### Locating the pressure at which Ga4CdNiBi4 (C222) attains a given lattice parameter b

At what pressure does the lattice parameter b of Ga4CdNiBi4 (C222) reach 12.0167 Å, within 0.0100 Å? We answer this with PBEsol calculations in CP2K 2026.2. Runs are limited to 0, 1.5, 3 and 4.5 GPa, and no intermediate settings are available.

The initial calculation at 4.5 GPa yields 11.7516 Å. Physically, pressure usually shortens the lattice parameters. As the value so far is too low, the next run was made with 3 GPa, which yields 11.8348 Å. A linear estimate from the last two results places the target near −0.3 GPa. We therefore run at 0 GPa, the closest available setting, and obtain 12.0222 Å. The result is within the tolerance of the target value, so no further runs are needed.